### Finding the share of Bi replaced by Sb that gives ZrCoBi (half-Heusler) a chosen density

We seek the share of Bi replaced by Sb at which ZrCoBi (half-Heusler) has a density of 8.0 g/cm³, within 0.1 g/cm³. The calculations use PBE in VASP 6.6.1. The search is limited to the settings 0, 25, 50, 75 and 100 %.

The search begins at 0 %. This gives 9.9 g/cm³. An extreme setting was tried first. The value there is too high. Only one direction is left open. Setting 50 % is run next. It yields 9.0 g/cm³.

The last step went the right way but not far enough. So the next run is at 75 %, further on. It gives 8.5 g/cm³. A linear estimate puts the target at about 100 %. The closest setting we can use is 100 %. This yields 8.0 g/cm³. The target of 8.0 g/cm³ is met within the tolerance. The search stops here.